# Matching a target minimum direct gap among crystals of space group Cc

The question was which of 10 crystals of space group Cc had a minimum direct gap of 0.98 eV, within 0.10 eV. The minimum direct gap was calculated for one candidate at a time with r2SCAN in the unnamed code. The mean nearest-neighbour distance of each candidate, known from earlier calculations, was as follows.

| candidate | mean nearest-neighbour distance (Å) |
|---|---|
| HfSiN2O | 1.72 |
| ZrSiN2O | 1.73 |
| BeCd2Se3 | 2.38 |
| Cu2GeS3 | 2.25 |
| TiSiN2O | 1.71 |
| Li2GeS3 | 2.26 |
| HfSi2N4 | 1.76 |
| SiGeN2O | 1.69 |
| CdAg2SnTe3S | 2.62 |
| GaIn2AsP2 | 2.45 |

In earlier results for crystals of space group Cc, those with a larger mean nearest-neighbour distance tended to have a smaller minimum direct gap. Candidates were chosen with this in mind. For the first candidate, CdAg2SnTe3S, the result was 0.20 eV. Too low. The search moved to a smaller mean nearest-neighbour distance and chose GaIn2AsP2, at 2.45 Å, which gave 0.97 eV. With this result the crystal sought was found, and no further candidates were calculated.